At which biaxial strain in the (001) plane does the mean nearest-neighbour distance of PbF2 (fluorite) reach 2.619 Å, within 0.002 Å? To answer this I ran calculations with PBE in GPAW 26.7.0. Runs are possible only at the following settings: -2.4, -1.2, 0, +1.2 and +2.4 %.

I began at 0 %, which gave 2.595 Å. With the result too low, I relied on the fact that stretching a crystal usually moves its atoms apart. That points towards +1.2 %, which gave 2.606 Å. A linear estimate based on the last two runs gives about +2.6 %, so I took the nearest available setting, +2.4 %. It gave 2.618 Å. With this result the target is met within the tolerance, after three runs.